**Screening crystals of space group F-43m that contain platinum for a target value of the elastic constant C12**

Among 12 crystals of space group F-43m that contain platinum, one is sought whose elastic constant C12 equals 125.9 GPa within 3.0 GPa. The candidates are calculated one after the other with MACE-MPA-0 in MACE.

Earlier calculations give the following values of mean nearest-neighbour distance for the candidates.

```
candidate  mean nearest-neighbour distance (Å)
MnNiPtGe                                2.6318
MnAgPtSn                                2.8278
LiGaAgPt                                2.7219
Mn2CuPt                                 2.6142
Ag2PtSn                                 2.8743
MnAgPtPb                                2.8892
CdPtRhBi                                2.9261
InAuPtSn                                2.9752
GaInAgPt                                2.8759
GaFeNiPt                                2.6074
NaPtRhBi                                2.8815
ZnGaAgPt                                2.7441
```

The choice is guided by earlier results for crystals of space group F-43m that contain platinum: where the mean nearest-neighbour distance is larger, the elastic constant C12 mostly takes a smaller value.

For CdPtRhBi, the first candidate, the calculation gives 115.7 GPa.

The value is too low. Taking NaPtRhBi next, whose mean nearest-neighbour distance is 2.8815 Å and thus smaller, gives 99.8 GPa.

The rule of thumb fails for NaPtRhBi, whose result moved away from the target. The mean nearest-neighbour distance is thus not decisive on its own, and further candidates are calculated. Since the value is too low, a candidate with a smaller mean nearest-neighbour distance is chosen, namely MnAgPtSn (2.8278 Å). The calculation gives 125.6 GPa.

The search is thus complete: this crystal meets the requirement within the tolerance.